Picking a crystal from crystals of space group Cm by its minimum direct gap

We search 11 crystals of space group Cm for a minimum direct gap of 3.85 eV, within 0.10 eV, running r2SCAN+D3(BJ)-ATM in the unnamed code for one candidate at a time. For each candidate, the mean nearest-neighbour distance from earlier calculations is listed here.

```
candidate     mean nearest-neighbour distance (Å)
TaNbAl2O8                                  1.8578
Al2GaInTeSe3                               2.4909
CaMg2ZnCd2O6                               2.0178
B6PN5                                      1.5958
ZrHf3Se3S5                                 2.5751
ZrHfGe2O8                                  1.8585
W3SeS5                                     2.4183
WMo3S8                                     2.4017
ZrHfTi2O8                                  1.9055
Ga2SiGeO7                                  1.7095
Sc2AlInN4                                  2.1545
```

Among crystals of space group Cm, a larger mean nearest-neighbour distance has mostly gone with a smaller minimum direct gap in earlier results, and this guides which candidate we try.

We start with Al2GaInTeSe3. Its minimum direct gap comes out as 1.67 eV. The result is below the target, which points to a crystal with a smaller mean nearest-neighbour distance. For ZrHfTi2O8, with a mean nearest-neighbour distance of 1.9055 Å, the value obtained is 3.87 eV. That matches the target within the tolerance. This crystal is the one we were looking for.